Task: find the strain along [110] under uniaxial stress that gave Si7C (P-4m2) a mean nearest-neighbour distance of 2.208 Å, to within 0.001 Å. The calculations were done with MACE-MPA-0 in MACE. Calculations were limited to the settings -3, -1.5, 0, +1.5 and +3 %.

The search started with a run at +1.5 %, which gave 2.220 Å.

The result so far was too high. Since stretching a crystal usually moves its atoms apart, the next run used 0 %, which gave 2.216 Å.

According to a straight line through the two latest points, the target lay near -3.0 %. A run at -3 %, as close to this as possible, gave 2.208 Å.

This fell within the tolerance, so the search was complete after three runs.

For reference, the runs were tabulated as follows, in the sequence in which they were performed.

| strain (%) | mean nearest-neighbour distance (Å) |
|---|---|
| 1.5 | 2.220 |
| 0 | 2.216 |
| -3 | 2.208 |